The task for Si2As3PO14 (P1) is to find the biaxial strain in the (001) plane that brings its minimum direct gap to 2.4 eV, within 0.1 eV, using RPBE calculations in GPAW 26.7.0. No relaxation was part of these runs. The structures had already been relaxed with PBEsol. Available settings for the runs: -2, -1, 0, +1 and +2 %, and no others.

Run 1, at -2 %, comes out at 2.9 eV.

With the starting run at the edge of the range and its value too high, all remaining candidates lie on one side. Result for 0 %: 2.7 eV.

A straight line through the last two runs reaches the target near +3.0 %. The nearest available setting is +2 %, which gives 2.4 eV.

Close enough to 2.4 eV. Done after three runs.